## A search of crystals that contain tin for a given maximum zone-centre phonon frequency without LO shift

Which of 12 crystals that contain tin reaches a maximum zone-centre phonon frequency without LO shift of 734 cm⁻¹, within 30 cm⁻¹? Candidates are calculated one after another with PET-OMat-S in UPET 0.3.1. The table lists the mean nearest-neighbour distance of every candidate, taken from earlier calculations.

| candidate | structure | mean nearest-neighbour distance (Å) |
|---|---|---|
| SnPb4Te4Se | Imm2 | 3.1746 |
| SnPb4Se2S3 | I4mm | 2.9375 |
| Sn5Te3Se2 | R-3m | 3.1161 |
| SnAs | rock salt | 2.8983 |
| Zn2Sn2TeSe3 | Pmmm | 2.8448 |
| In4CuAuSn4 | C2 | 2.8021 |
| HfSi5SnC5 | P3m1 | 1.9724 |
| SnO2 | C222_1 | 1.9531 |
| Hf2Sn2PI | P4mm | 2.8745 |
| TiZnSn | P6_3/mmc | 2.7565 |
| CuAu2Sn | Heusler | 2.8730 |
| CdSnTeSe | R3m | 2.9528 |

In earlier results for crystals that contain tin, the mean nearest-neighbour distance and the maximum zone-centre phonon frequency without LO shift mostly move in opposite directions. A candidate with a larger mean nearest-neighbour distance is therefore expected to have a lower maximum zone-centre phonon frequency without LO shift.

SnPb4Te4Se is calculated first and gives 118 cm⁻¹.

HfSi5SnC5 follows, chosen for its smaller mean nearest-neighbour distance of 1.9724 Å. Result: 957 cm⁻¹.

The value is too high. TiZnSn, whose mean nearest-neighbour distance is larger at 2.7565 Å, gives 187 cm⁻¹.

Search closed without a match after three runs. The results so far and the search rule indicate that the wanted crystal should have a mean nearest-neighbour distance between 1.9724 Å and 2.7565 Å. None of the untried candidates falls in that interval. Closest result: HfSi5SnC5, at 957 cm⁻¹.